Search over biaxial strain in the (100) plane for a chosen band gap in Ga2O3 (C2/m)

This section records a search for the biaxial strain in the (100) plane that brings the band gap of Ga2O3 (C2/m) to 2.153 eV, with a tolerance of 0.010 eV. All runs use PBEsol in the unnamed plane-wave code. Calculations are available only at the following settings: -2.4, -1.2, 0, +1.2 and +2.4 %.

The search begins at -2.4 %, which gives 2.303 eV.

With the first value too high at an end of the available range, all remaining settings lie on one side of it. Next comes 0 %, at which the result is 2.219 eV.

A linear estimate based on the last two runs gives about +1.9 %. Taking the nearest available setting, +2.4 %, the result is 2.078 eV.

Drawing a straight line through the last two results gives about +1.1 % for the target. The run is made at +1.2 %, the nearest available setting, and yields 2.149 eV.

That is close enough to 2.153 eV, and no further runs are made. In total four runs were needed.